Finding the biaxial strain in the (0001) plane that gives InAlN2 (P3m1) a chosen density

We want the biaxial strain in the (0001) plane at which InAlN2 (P3m1) has a density of 5.208 g/cm³. A deviation of up to 0.006 g/cm³ is acceptable. The calculations use PBE in VASP 6.6.1. Runs are available only at 0, +0.5, +1 and +1.5 %.

We begin at +1 %. The result is 5.242 g/cm³. At this point the value is too high. A known fact helps here: stretching a crystal usually lowers its density. It points the search toward +1.5 %. The value for +1.5 % is 5.205 g/cm³.

This meets the target within the tolerance. The search took two runs. An interpolation between runs places exactly 5.208 g/cm³ at about +1.459 %.